Which of the films that contain aluminium had the wanted surface energy

We looked among 13 films that contain aluminium for one whose surface energy came to 1.625 J/m², within 0.040 J/m², calculating one candidate after another with EAM in LAMMPS.

Earlier calculations had already given the mean nearest-neighbour distance of each candidate, as listed below.

```
candidate	crystal structure	film	mean nearest-neighbour distance (Å)
Al5Ag2(11-20)	R-3m	7.2 Å	2.783
Al2Cu(101)	I4/mcm	5.7 Å	2.508
Al2Co(10-10)	P-3m1	4.8 Å	2.493
TiAl2(010)	Cmmm	12.2 Å	2.814
Al3Co(11-20)	R-3m	4.2 Å	2.529
Al4NiCu2(11-20)	R3m	4.1 Å	2.581
AlCuAg2(11-20)	P3m1	7.1 Å	2.663
Al5Ag(100)	C2/m	21.0 Å	2.837
Al3Pt2(0001)	P-3m1	15.7 Å	2.573
Al5CoNi4(110)	P4/m	4.6 Å	2.443
AlCoAg(11-20)	P3m1	4.2 Å	2.572
TaAl2Ni(100)	I-4m2	5.7 Å	2.652
Al3Cu(010)	C2/m	7.0 Å	2.686
```

The choice of candidates drew on a pattern seen earlier in films that contain aluminium: where the mean nearest-neighbour distance was larger, the surface energy was mostly lower.

First came Al3Co(11-20), and its surface energy turned out to be 1.998 J/m². Too high, and the search moved to a larger mean nearest-neighbour distance, choosing TaAl2Ni(100) (2.652 Å), which gave 1.287 J/m². A straight line through the last two results put the target at a mean nearest-neighbour distance of about 2.594 Å. Of the remaining candidates, Al4NiCu2(11-20) came nearest, with 2.581 Å, and it gave 1.364 J/m². Too low, and the search moved to a smaller mean nearest-neighbour distance, choosing AlCoAg(11-20) (2.572 Å), which gave 1.383 J/m². That was where the search stopped. Both the earlier results and the guiding rule pointed to a mean nearest-neighbour distance between 2.529 Å and 2.572 Å, but none of the remaining candidates sat in that window. AlCoAg(11-20) had come closest, at 1.383 J/m².